This section looks for the pressure at which the density of AlIn3Sb2N2 (Cmm2) is 6.106 g/cm³, within 0.010 g/cm³. All runs use PBE in VASP 6.6.1. The accessible settings are limited to 0, 1, 2 and 3 GPa, and no intermediate values can be run.

The first run, at 0 GPa, gives 5.840 g/cm³.

Because pressure raises the density, a value that is too low indicates which side to search next. The choice is 2 GPa, giving 6.026 g/cm³.

The last two runs, joined by a straight line, put the target near 2.9 GPa. 3 GPa is the closest available setting and gives 6.112 g/cm³.

The search is complete, since this value is within the tolerance.

The table below gives every run from this study in the order it was carried out.

```
pressure (GPa),density (g/cm³)
0,5.840
2,6.026
3,6.112
```